The aim here is to find the pressure at which the minimum direct gap of GeSnF4 (P2_1) reaches 4.02 eV, within 0.01 eV. This is done with calculations using rVV10 in VASP 6.6.1. No settings other than 0, 1, 2 and 3 GPa can be used in the calculations.

The value at 2 GPa, the first setting tried, is 3.90 eV. Because the result is too low and the direction is not yet known, a second run is made at 3 GPa. This gives 3.86 eV. This moved away from the target, so the next run goes in the other direction, to 1 GPa. This gives 3.96 eV. Following a straight line through the last two points, the target should be reached at about -0.2 GPa. At 0 GPa, the closest setting available, the result is 4.02 eV. With this value inside the tolerance, the search is finished.